We want to find the share of Ge replaced by Si at which Pd2Ge (P-62m) has a volume per atom of 14.63 Å³, allowing 0.04 Å³ either way. Each run is a calculation with PBEsol in VASP 6.6.1. Runs are available at 0, 33.3, 66.7 and 100 % and at no other settings.

To begin, we try 33.3 %. The result is 14.50 Å³.

That is too low. With one run we cannot yet tell which way to go, so we try 0 % next and get 14.72 Å³. This search does not succeed. The neighbouring settings 0 % and 33.3 % give results on either side of the target of 14.63 Å³, but both are outside the tolerance. The closer result belongs to 0 %, at 14.72 Å³. Joining the two results with a straight line, we would expect the target at about 14 %.